## Matching a target mean nearest-neighbour distance in LaLuAl2O6 (I-42m) by varying the pressure

This search looks for the pressure that brings the mean nearest-neighbour distance of LaLuAl2O6 (I-42m) to 1.980 Å, with a tolerance of 0.002 Å, using PBE calculations run in Quantum ESPRESSO. The calculations are restricted to the following settings: 0, 3, 6 and 12 GPa.

The initial setting is 0 GPa, and it gives 1.999 Å.

Because pressure usually brings the atoms closer together, a result that is too high tells us which side of the range to try next. We therefore choose 6 GPa and obtain 1.981 Å.

This is within the tolerance, and the search ends with two runs in total.